The aim is a crystal with a shear modulus of 39 GPa, within 5 GPa, chosen from 12 crystals of space group R-3m. Candidates are calculated one by one with PET-OMat-S in UPET.

The table below lists the mean nearest-neighbour distance of every candidate, taken from earlier calculations.

| candidate | mean nearest-neighbour distance (Å) |
|---|---|
| In2Fe3 | 2.58 |
| ZnSnSe2 | 2.80 |
| Zn2Cr3AlS8 | 2.37 |
| CoCu5 | 2.38 |
| Hf2WMo2C5 | 2.22 |
| HfAu3 | 2.86 |
| GdLuTe2 | 3.05 |
| FeCo2Au4 | 2.72 |
| Ga2AsP | 2.60 |
| Zr2Si3GeN8 | 1.97 |
| MnW3 | 2.70 |
| TaNbCN | 2.21 |

For crystals of space group R-3m, I know from earlier results that the shear modulus mostly falls as the mean nearest-neighbour distance rises. Where I need a lower shear modulus, I pick a candidate whose mean nearest-neighbour distance is larger. Starting with Hf2WMo2C5, I get 163 GPa. Since the value lies above the target, I choose a crystal with a larger mean nearest-neighbour distance. This is GdLuTe2 (3.05 Å), which gives 20 GPa. Drawing a straight line through the two latest points, I expect the target at a mean nearest-neighbour distance of about 2.94 Å. I take HfAu3, at 2.86 Å, the nearest one left, and obtain 27 GPa. From a linear estimate based on the last two results, the target should lie near a mean nearest-neighbour distance of 2.53 Å. The closest remaining candidate is In2Fe3 (2.58 Å). It gives 34 GPa. The result lies within the tolerance of the target, which makes this the crystal I wanted.